Here, HSE06@PBE calculations in GPAW locate the biaxial strain in the (11-20) plane that gives GaN (wurtzite) a minimum direct gap of 2.50 eV to within 0.04 eV. The geometries rest on a prior relaxation with PBEsol, a different method from the one used for the values. Only the settings 0, +1.2, +2.4 and +3.6 % are available for this search.

The first run, at 0 %, gives 3.21 eV. The first result, from a setting at the end of the range, lies above the target. The remaining settings all lie on one side, and the search picks +1.2 % from them. This run returns 2.98 eV.

By a linear estimate from the last two runs, the target lies at about +3.7 %. At the nearest setting, +3.6 %, the result is 2.48 eV. The value falls within the tolerance of the target, which ends the search.